# Target longitudinal speed of sound: a search among crystals of space group Pm-3m

Candidates: 8 crystals of space group Pm-3m. Wanted: a longitudinal speed of sound of 3.9 km/s, tolerance 0.2 km/s. The longitudinal speed of sound is computed candidate by candidate with PBEsol in Quantum ESPRESSO.

Known mean atomic mass of each candidate:

| candidate | mean atomic mass (u) |
|---|---|
| CsNa3F4 | 34.73 |
| Rb3AgCl4 | 63.26 |
| CsRb3F4 | 58.16 |
| CsK3F4 | 40.77 |
| RbLi3I4 | 76.74 |
| Mg3CdO4 | 31.17 |
| Ti4CN3 | 30.69 |
| HfTa3CN3 | 96.92 |

Guide for this search: among crystals of space group Pm-3m, those with a higher mean atomic mass mostly have a lower longitudinal speed of sound. This comes from earlier results. Starting candidate: CsRb3F4, with 3.3 km/s. That is too low. Next comes a crystal with a lower mean atomic mass: CsK3F4, at 40.77 u. It gives 3.9 km/s. This is the crystal that was looked for. The search ends here.